Determination of the share of In replaced by Ga that gives In2AsP (P3m1) a specified lattice parameter c

For In2AsP (P3m1), the share of In replaced by Ga is sought at which the lattice parameter c equals 6.948 Å within a tolerance of 0.030 Å. The lattice parameter c is calculated with PBE using the unnamed code. Calculations are available only at 0, 16.7, 66.7, 83.3 and 100 %.

A first calculation at 0 % yields 7.044 Å.
A value that is too high at the very edge of the range leaves only one direction open. Accordingly, 66.7 % is tried next, with a result of 6.691 Å.
On a linear estimate from the last two points, the target would be met at about 18 %. A run at 16.7 %, the nearest setting available, gives 6.965 Å.
The value is thus close enough to the target of 6.948 Å, and the search concludes.